We are looking for a crystal among 12 crystals that contain titanium whose effective hole mass is 1.56 mₑ, give or take 0.08 mₑ. Each candidate is calculated separately with PBE in CP2K. For each candidate, the band gap is known from previous calculations:

```
candidate      structure  band gap (eV)
TiZnO3               R-3          3.063
Mg2ZrTiO6             R3          3.782
Sr3TiMoO8            R3m          2.439
TiSiN2O               Cm          2.035
CsYTi2O6          P4/mmm          1.457
ZrTiSn2O8            I-4          2.093
Ba3HfTi2O9          P4mm          1.731
Zr2TiSnO8          I-42m          1.871
KScTi2O6            Amm2          2.490
Li2TiMoO6             R3          2.643
ZrTiPb2O6          Fm-3m          2.283
TiRuTe      half-Heusler          0.772
```

We can use a trend from earlier results here. For crystals that contain titanium, those with a larger band gap mostly also have a larger effective hole mass.

First we calculate Zr2TiSnO8 and get 2.01 mₑ. Too high. We pick CsYTi2O6, whose band gap is smaller at 1.457 eV, and obtain 1.55 mₑ. This crystal meets the target of 1.56 mₑ within the tolerance, so we stop after two runs.